A series of PBE calculations with SIESTA was used to identify the thickness of a hydrogen-capped film with (110) faces at which the band gap of GeSn (zinc blende) comes to 0.350 eV, within 0.060 eV. Calculations are available only at the following settings: 4.4, 6.6, 8.8 and 11 Å.

An initial calculation at 6.6 Å yields 1.001 eV.

The result is too high. Because one run does not reveal the trend, a further calculation at 4.4 Å was carried out, giving 1.560 eV.

The last step went in the wrong direction, so the next run was made on the other side, at 8.8 Å. It gives 0.633 eV.

The direction was correct but the step too small, and a further run at 11 Å yields 0.374 eV.

The tolerance is thus satisfied, and the search terminates after four runs.